Searching gallium-doped crystals for a target maximum gap near the Fermi level

Using LDA in CP2K, we calculate the maximum gap near the Fermi level of 16 gallium-doped crystals one by one until we find a value within 0.090 eV of 1.940 eV.

Earlier calculations give the following values of distance to the site's neighbours for the candidates:

```
candidate  crystal structure                                                                defect  mean distance to neighbours (Å)
AlBiO3                   R3c                                            Ga-doped, cell of 40 atoms                           1.9708
AlF3                    R-3c                                            Ga-doped, cell of 32 atoms                           1.8708
TiO2                P4_2/mnm   Ga-doped, +1.2% biaxial strain in the (001) plane, cell of 24 atoms                           1.9916
SiC                   P6_3mc                                            Ga-doped, cell of 32 atoms                           1.9790
SiGe3                    R3m                                            Ga-doped, cell of 28 atoms                           2.3829
MgHgS2                   R3m  Ga-doped, +1.5% biaxial strain in the (0001) plane, cell of 28 atoms                           2.3080
Zn2TeSe                P-4m2                                            Ga-doped, cell of 32 atoms                           2.6171
MgSnAsP           I2_12_12_1                                            Ga-doped, cell of 32 atoms                           2.4004
Si7Ge                 P2_1/m                                            Ga-doped, cell of 32 atoms                           2.3662
Si3Ge7                   R3m                                            Ga-doped, cell of 30 atoms                           2.4030
Al2CdSe4                 I-4                                            Ga-doped, cell of 35 atoms                           2.4125
ZnGeP2                 I-42d                                            Ga-doped, cell of 40 atoms                           2.3481
Cu2HgGeS4             Pmn2_1                                            Ga-doped, cell of 32 atoms                           2.2669
Ge6Te5S                   P1                                            Ga-doped, cell of 24 atoms                           2.9471
SiGe                   I-4m2                                            Ga-doped, cell of 30 atoms                           2.3893
ZnSnO3                   R3c                                            Ga-doped, cell of 40 atoms                           2.0133
```

In earlier results for gallium-doped crystals, candidates with a larger distance to the site's neighbours mostly showed a smaller maximum gap near the Fermi level. That trend guides the selection here.

Run 1: Ga-doped SiGe3, giving 0.344 eV. The result falls short, so we pick Ga-doped ZnSnO3, with a smaller distance to the site's neighbours of 2.0133 Å. Its result is 1.461 eV. To bring the value up toward the target, we try a smaller distance to the site's neighbours. Ga-doped AlBiO3, at 1.9708 Å, gives 2.605 eV. Too high. We move to a crystal with a larger distance to the site's neighbours, namely Ga-doped TiO2 (1.9916 Å), which gives 1.834 eV. Too low. We move to a crystal with a smaller distance to the site's neighbours, namely Ga-doped SiC (1.9790 Å), which gives 1.972 eV. That meets the requirement, and this crystal is the one the search was after. The search took five runs.